The target is an ionisation energy of 4.81 eV, with a tolerance of 0.03 eV. We compute candidates from 14 sheets that contain tungsten one after the other, using PBE+D3(BJ) in GPAW 26.7.0.

For each candidate, the mean nearest-neighbour distance is known from earlier calculations. The table lists these values.

```
candidate                     form  mean nearest-neighbour distance (Å)
WMoS4                     2 layers                               2.4034
Cu2WSe2S2                 2 layers                               2.2980
NbReWS6               single layer                               2.4030
WTeS                  single layer                               2.5240
WS3                       3 layers                               2.2044
WS2          turned 180°, S over W                               2.4092
WMoSe2S2                  2 layers                               2.4459
WMo2S6                single layer                               2.4032
WSe2       turned 180°, Se over Se                               2.5357
W2MoS6                single layer                               2.4062
W2SeS3                    2 layers                               2.4283
W2Se3S                single layer                               2.4726
WO2                       4 layers                               2.0460
TaWS4                 single layer                               2.4276
```

Among sheets that contain tungsten, a larger mean nearest-neighbour distance has mostly gone together with a lower ionisation energy in earlier results, and the search makes use of this.

For NbReWS6, the first candidate, we obtain an ionisation energy of 5.74 eV. To lower the result, we pick WTeS, whose mean nearest-neighbour distance is larger at 2.5240 Å. The calculation gives 4.79 eV. With its value inside the tolerance around the target of 4.81 eV, this crystal completes the search after two runs.